The question was at which pressure the mean nearest-neighbour distance of SrSnO3 (cubic perovskite) comes to 2.184 Å, within 0.003 Å. We answered it with rigid-ion Morse calculations in LAMMPS. Only the settings 0, 4, 8 and 16 GPa can be computed.

The first run, at 0 GPa, gave 2.202 Å. So far the result is too high. It is known that pressure usually brings the atoms closer together. The search therefore moves to 4 GPa. There the value is 2.185 Å. This lies within the tolerance of the target value. No further runs are needed.